Worked exercise: from a list of 14 crystals that contain hafnium, identify one with a density of 10.93 g/cm³, give or take 0.30 g/cm³. The calculations use PBEsol in Quantum ESPRESSO 7.5 and are done one by one. We start from the following table, which gives the known mean atomic mass of each candidate.

| candidate | structure | mean atomic mass (u) |
|---|---|---|
| Hf3Ti2Ge3 | P6_3/mcm | 106.1 |
| Zr2Hf2TiN5 | R-3m | 65.7 |
| ZrHfTi2O8 | Pmm2 | 41.1 |
| HfTa2WC4 | R3m | 96.5 |
| HfC | rock salt | 95.3 |
| Hf5AlSiC3 | R3m | 98.4 |
| Sr2ZrHfO6 | Amm2 | 54.1 |
| ZrHf | WC type | 134.9 |
| Sr2ZrHfO6 | C2/m | 54.1 |
| HfTiNbN3 | I4mm | 60.2 |
| Hf2Ta3N5 | R-3m | 97.0 |
| HfZnCu2 | Heusler | 92.7 |
| CaHfAl2O6 | R32 | 36.9 |
| Ba2Hf2S3O3 | Fmmm | 77.6 |

In earlier results for crystals that contain hafnium, those with a higher mean atomic mass have mostly had a higher density, so we choose candidates with this in mind.

We begin with Sr2ZrHfO6 (C2/m), and its density is found to be 6.60 g/cm³.

The target has not been reached, and so the next choice is HfC, with a higher mean atomic mass (95.3 u). This gives 12.92 g/cm³.

The straight line through the last pair of results reaches the target at a mean atomic mass of about 82.3 u. We therefore take Ba2Hf2S3O3, whose mean atomic mass is 77.6 u, and find 6.71 g/cm³.

A straight line through the last two results puts the target at a mean atomic mass of about 89.6 u. Of the candidates left, HfZnCu2 (92.7 u) comes nearest, and it gives 10.96 g/cm³.

That matches the target of 10.93 g/cm³, so this crystal is the one sought.